Among 10 point defects in crystals that contain carbon, we want one whose substitution energy comes to 4.7 eV, within 0.2 eV. The calculations use PBEsol in the unnamed code, one candidate at a time. Before we start, it helps to look at the change in volume per atom of each candidate. These values come from earlier calculations:

| candidate | crystal structure | defect | change in volume (%) |
|---|---|---|---|
| Ti5Al2C3 | R-3m | Ge-doped, cell of 40 atoms | -0.564 |
| Al2TeC | R3m | Ga-doped, cell of 64 atoms | 0.039 |
| Th3B2C3 | P2/m | S-doped, cell of 32 atoms | 0.195 |
| Hf2Ti4C3N3 | Cm | F-doped, cell of 24 atoms | 1.060 |
| Ta3CN2 | R32 | Bi-doped, cell of 24 atoms | 3.577 |
| LaBC | I4mm | Ba-doped, cell of 24 atoms | 2.276 |
| Ti2InC | P6_3/mmc | Cd-doped, cell of 32 atoms | -0.064 |
| Si6Ge3Sn2C | P1 | Sb-doped, cell of 48 atoms | 0.967 |
| Si6GeC5 | Pmm2 | In-doped, cell of 48 atoms | 2.029 |
| Si5C | I-4m2 | Co-doped, cell of 54 atoms | -2.390 |

Earlier results for point defects in crystals that contain carbon show that those with a larger change in volume per atom mostly have a higher substitution energy. We use this to guide our choice.

We start with Ge-doped Ti5Al2C3. Its substitution energy comes out as -0.7 eV.

Since the result is too low, the next candidate should have a larger change in volume per atom. We take Bi-doped Ta3CN2 (3.577 %) and get 6.0 eV.

If we draw a straight line through the last two results, the target falls at a change in volume per atom of about 2.774 %. The closest remaining candidate is Ba-doped LaBC (2.276 %), which gives 2.0 eV.

This search ends without finding the crystal we wanted. According to the results so far and the rule we used to choose candidates, its change in volume per atom should lie between 2.276 % and 3.577 %. None of the untried candidates has a change in volume per atom in that range. Over all three runs, the closest result was the one for Bi-doped Ta3CN2, at 6.0 eV.